Which of 15 crystals that contain oxygen has a formation energy of -0.5045 eV/atom, within 0.0700 eV/atom? The formation energy is calculated with PBE+D3(BJ) in CP2K, one candidate at a time. The table lists the volume per atom of the candidates, as obtained in earlier calculations.

```
candidate	volume per atom (Å³)
MgZnCd2Sn4O12 (R3)	12.6
Ag6BrClO2 (P4/mmm)	18.1
BaSrGe2O6 (P4/mmm)	12.1
Bi4SbBrO4 (C2/m)	20.5
Na2Bi2SeO3 (Imm2)	20.8
SrGe2PbO6 (P4/mmm)	11.7
Bi4Te3O3 (C2)	25.7
MgCdSn2O6 (R3)	12.5
SnO2 (P3_121)	16.4
CuBiO3 (R-3c)	13.6
MgCd4O5 (R3m)	15.8
MgO (P6_3/mmc)	11.4
GeO2 (P3_221)	13.7
ZnIn2O4 (spinel)	13.1
CaO3 (Pmm2)	11.0
```

As a guide, earlier data on crystals that contain oxygen show that the formation energy is mostly higher for those whose volume per atom is larger. The search starts with SnO2, which gives -1.1971 eV/atom. The value lies below the target, so Bi4SbBrO4, whose volume per atom is larger at 20.5 Å³, is calculated next. It gives -0.8217 eV/atom. The linear estimate from the last two results is a volume per atom of about 24.0 Å³. Bi4Te3O3, with 25.7 Å³, is the nearest remaining candidate. Its result is -0.5012 eV/atom. This matches the target within the tolerance, so this crystal is the one sought.